At which biaxial strain in the (001) plane does the mean nearest-neighbour distance of ZrPtSi (half-Heusler) come to 2.652 Å, within 0.001 Å? This was determined from PBE calculations in SIESTA. Within this study, runs can be made at -1.5, -1, -0.5 and 0 % and at no other setting.

A first calculation at 0 % results in 2.656 Å.

At this stage the result was too high. It is known that stretching a crystal usually moves its atoms apart, so −0.5 % was chosen next, giving 2.652 Å.

The result agrees with the target of 2.652 Å within the tolerance, so the search stopped here.